A worked search through films with (110) faces that contain oxygen for a given electron affinity

The question is which of 10 films with (110) faces that contain oxygen has an electron affinity of 2.260 eV, within 0.100 eV. It is answered by calculating the electron affinity of the candidates one by one, with r2SCAN in GPAW. The band gap of each candidate is known from earlier calculations and is listed in the following table.

```
candidate      crystal structure    film  band gap (eV)
NaNO2(110)                  Imm2  14.8 Å            2.8
Ba2YTaO6(110)              Fm-3m  11.9 Å            2.8
SiO2(110)                 C222_1   4.4 Å            6.5
Ta2O5(110)                  C2/c   9.1 Å            3.5
HfO2(110)               I4_1/amd   7.0 Å            4.0
TiO2(110)                 rutile   9.7 Å            1.8
HfSnO4(110)               I4_1md   9.6 Å            3.0
ZrSiO4(110)             I4_1/amd   4.7 Å            4.4
Zn3SO2(110)               Cmc2_1  15.3 Å            2.1
AlPO4(110)                C222_1  10.2 Å            6.0
```

In earlier results for films with (110) faces that contain oxygen, crystals with a larger band gap mostly showed a smaller electron affinity. Candidates are therefore picked with this trend in mind.

The calculation is first made for Ba2YTaO6(110), giving 2.558 eV. A larger band gap should bring the value down, so HfSnO4(110) is chosen, with 3.0 eV. Its result is 5.135 eV. With HfSnO4(110), the search has moved away from the target, contrary to the rule of thumb. Band gap is thus only a rough guide, and further candidates are tried. A larger band gap should bring the value down, so AlPO4(110) is chosen, with 6.0 eV. Its result is 2.533 eV. A straight line through the last two results puts the target at a band gap of about 6.3 eV. Of the remaining candidates, SiO2(110) comes nearest, with 6.5 eV, and gives 2.268 eV. Since the result is close enough to the target, 2.260 eV, this crystal is taken as the answer.